Finding the strain along [001] under uniaxial stress that gives FeCo (Cmmm) a chosen density

In this part I wanted to find out at which strain along [001] under uniaxial stress the density of FeCo (Cmmm) reaches 8.87 g/cm³, within 0.01 g/cm³. To answer this I ran calculations with LDA in CP2K 2026.2. My calculations are limited to the settings 0, +0.75, +1.5 and +2.25 %.

I started at 0 % and got 8.95 g/cm³. Because stretching a crystal usually lowers its density, and my value was too high, I tried +1.5 % next and obtained 8.90 g/cm³.

From a linear estimate based on the last two runs, the target should be at about +2.40 %. I ran the closest available setting, +2.25 %, and got 8.87 g/cm³. Since this lies within the tolerance, I took it as the final result and stopped.